Screening crystals of space group P3m1 that contain chlorine by Fermi velocity

I searched 8 crystals of space group P3m1 that contain chlorine for a Fermi velocity of 1.77 ×10⁵ m/s, with a tolerance of 0.10 ×10⁵ m/s, calculating one candidate at a time with rev-vdW-DF2 in VASP 6.6.1.

I collected the mean nearest-neighbour distance of the candidates from earlier calculations in this table:

| candidate | mean nearest-neighbour distance (Å) |
|---|---|
| CrAsCl | 2.4729 |
| SiSbCl | 2.7164 |
| AuBNCl | 1.7564 |
| NbBiCl | 2.7079 |
| Mn2PCl | 2.3187 |
| TlAuAsCl | 2.6797 |
| VBiCl | 2.5624 |
| CrSbCl | 2.5707 |

Earlier results for crystals of space group P3m1 that contain chlorine suggest that the Fermi velocity is mostly higher when the mean nearest-neighbour distance is larger. That guided my choice.

I started with CrAsCl, which gives 1.59 ×10⁵ m/s. The value is too low, so VBiCl is tried next for its larger mean nearest-neighbour distance of 2.5624 Å. It gives 1.81 ×10⁵ m/s. That matches 1.77 ×10⁵ m/s, so this is the crystal I was after, found in two runs.